This section determines the thickness of a film with (11-20) faces at which the mean nearest-neighbour distance of AlGaBAs3 (P3m1) equals 2.2429 Å to within 0.0010 Å, using r2SCAN calculations in the unnamed code. Calculations can be carried out only at 3.8, 5.8, 7.7 and 9.6 Å.

A first calculation at 3.8 Å gives 2.1879 Å. The search began at an extreme of the available settings. The value obtained there was too low, which leaves only settings on one side. Of these, 7.7 Å is taken next and gives 2.2392 Å. The change was in the right direction but insufficient, so the next run is made further on, at 9.6 Å. It yields 2.2429 Å. With this result inside the tolerance, the search ends.